# Searching crystals of three elements for a chosen effective hole mass

There are 12 crystals of three elements to choose from. We want one whose effective hole mass is 1.12 mₑ, to within 0.10 mₑ. The effective hole mass is calculated for each candidate in turn, with VASP at the PBEsol level.

Earlier calculations give the band gap of each candidate. The table below lists them.

```
candidate     structure  band gap (eV)
NaCrO2             R-3m           1.17
ScNbO4           Pmn2_1           2.58
Ga2AsBr          Pmn2_1           0.65
MgGeO2           P2_1/m           2.09
NaCu3O2            R-3m           1.28
Al6As5N            P31m           0.69
Al3InSb4            R3m           0.77
YNbO4           P-42_1m           2.50
Zn2TeSe              P2           0.42
BiSbO4           P2_1/c           1.44
ZrSiO4         P2_12_12           3.06
TiRhSb     half-Heusler           0.75
```

In earlier results for crystals of three elements, candidates whose band gap is larger mostly have an effective hole mass that is larger. We rely on this when choosing. The search begins with ScNbO4, which gives 2.34 mₑ. Too high. We move to a smaller band gap and try NaCu3O2 (1.28 eV). The result is 0.78 mₑ. A straight line through the last two results puts the target at a band gap of about 1.56 eV. Of the remaining candidates, BiSbO4 comes nearest (1.44 eV). It gives 1.21 mₑ. This crystal matches the target within the tolerance. The search is done.